The task is to find which of 15 crystals of two elements has a density of 5.126 g/cm³, within 0.300 g/cm³. For this, the density of one candidate after another is calculated with PBE, using VASP.

The table below gives the known mean atomic mass of all candidates.

```
candidate    structure  mean atomic mass (u)
WTe4             I-43m                138.85
Mg2Cl             Immm                 28.02
Si2N            P4/mmm                 23.39
Sr3Si2            P6mm                 63.81
NaCl                P1                 29.22
Ru2Sn           P6/mmm                106.95
BeTe       zinc blende                 68.31
NaH          rock salt                 12.00
Mo2Sb           P6/mmm                104.55
Ge3P4           P6_3/m                 48.83
BP             WC type                 20.89
Cs3Ga       Cu3Au type                117.11
TlTe3            Fm-3m                146.79
TaSi7            Fm-3m                 47.19
GaMo            P4/nmm                 82.84
```

Among crystals of two elements, a higher mean atomic mass has mostly been found together with a higher density in earlier results. The search is guided by this rule. The calculation is first made for TlTe3, giving 8.194 g/cm³. A lower mean atomic mass should bring the value down, so Mo2Sb is chosen, with 104.55 u. Its result is 9.344 g/cm³. The result for Mo2Sb has moved away from the target, against the rule of thumb. So mean atomic mass is not all that counts, and the search is continued. A lower mean atomic mass should bring the value down, so TaSi7 is chosen, with 47.19 u. Its result is 2.873 g/cm³. The next candidate is chosen with a straight line through the last two results, which meets the target at a mean atomic mass of about 67.16 u. This is closest to BeTe (68.31 u), which gives 4.984 g/cm³. This result lies within the tolerance, and the search among the crystals is stopped here after four runs.